**Tuning the density of SrTi2PbO6 (P4/mmm) by biaxial strain in the (001) plane**

The aim was to find the biaxial strain in the (001) plane at which SrTi2PbO6 (P4/mmm) attained a density of 6.521 g/cm³ within 0.010 g/cm³. Calculations were performed with PET-MAD-S 1.6 in UPET. Only the settings 0, +0.75, +1.5 and +2.25 % were available for the calculations.

We started at 0 % and obtained 6.721 g/cm³.

It is known that stretching a crystal usually lowers its density. As the current value was too high, +1.5 % was tried next and yielded 6.591 g/cm³.

A straight line through the last two runs reached the target at about +2.31 %. The nearest available setting, +2.25 %, gave 6.525 g/cm³.

The target was met at +2.25 %, with 6.525 g/cm³, after three runs.